Screening crystals of three elements for a target minimum direct gap

To find a crystal among 10 crystals of three elements with a minimum direct gap of 0.87 eV (within 0.10 eV), candidates were calculated one after another at the r2SCAN+rVV10 level using the unnamed code. Table entries below give the mean nearest-neighbour distance of each candidate as known from earlier calculations.

```
candidate          mean nearest-neighbour distance (Å)
Sc2CCl2 (P-3m1)                                 2.4306
Y3AlN4 (R-3m)                                   2.3293
Cd4HgS5 (Imm2)                                  2.5336
MgZnO2 (R-3m)                                   2.1033
TaAgO3 (Cmcm)                                   1.9623
AlB3N4 (C2/m)                                   1.4950
ScAuO2 (P6_3/mmc)                               2.0573
Mo3Te5Se (R3)                                   2.5845
PbHCl2 (P2_1/c)                                 1.9806
HfZnO3 (R-3)                                    2.0278
```

For crystals of three elements, earlier results indicate that the minimum direct gap is mostly smaller where the mean nearest-neighbour distance is larger. We use this to guide the choice.

The search starts with Y3AlN4, which yields a minimum direct gap of 1.57 eV. With the result above the target, we turned to Cd4HgS5, whose mean nearest-neighbour distance of 2.5336 Å is larger, and found 1.08 eV. The value lies above the target, and the next candidate, Mo3Te5Se, has a larger mean nearest-neighbour distance of 2.5845 Å. It yields 0.54 eV. The search therefore concludes without finding a suitable crystal. According to the guiding rule and the values obtained so far, the mean nearest-neighbour distance of the wanted crystal should lie between 2.5336 Å and 2.5845 Å, but every untried candidate lies outside this window. The nearest value, 1.08 eV, was found for Cd4HgS5.